**A worked search: volume per atom across crystals that contain sulfur**

Which crystal should we pick? The candidates are 11 crystals that contain sulfur. The goal is a volume per atom of 25.101 Å³, within 0.300 Å³. We compute the volume per atom of each candidate separately, with PBEsol in VASP 6.6.1.

The table below lists the mean atomic mass of each candidate. These values are already known.

```
candidate     structure  mean atomic mass (u)
Ge4Te3S             R3m                  88.2
Ba2ZrHfS6        P2_1/c                  73.7
Sr2SeSO2            R3m                  53.0
Sn3P2S3           P-62m                  64.3
MgScS2I           I-4m2                  52.1
K2S3N2O3             Pm                  25.0
WS2               I-42d                  82.7
Mg4Pb4SeS7           Cm                  76.8
Zn2TeS              R3m                  72.6
MnCoS          P4_2/mmc                  48.6
Cd2Hg6Te6SeS        R3m                 144.1
```

In earlier results for crystals that contain sulfur, mean atomic mass and volume per atom mostly rise together. So we pick candidates by their mean atomic mass.

We begin with Sn3P2S3. Its calculated volume per atom is 20.822 Å³. With the result below the target, the search moved to Ge4Te3S, whose mean atomic mass is higher at 88.2 u, and obtained 25.200 Å³. That is our crystal. In total we made two runs.